HfSn3Se6S2 (single layer): film height as a function of biaxial strain in its plane

This entry seeks the biaxial strain in its plane at which HfSn3Se6S2 (single layer) has a film height of 3.25 Å. A deviation of 0.01 Å is accepted. The runs use PBEsol in Quantum ESPRESSO 7.5. Each run must use one of the settings -1.5, -0.75, 0, +0.75 and +1.5 %.

A first calculation at 0 % yields 3.23 Å. The value is too low. One run gives no direction. The second run, at +1.5 %, yields 3.18 Å. The last two runs define a straight line. It meets the target at about -0.60 %. At -0.75 %, the nearest setting, the value is 3.25 Å. The tolerance is met. The search is complete after three runs.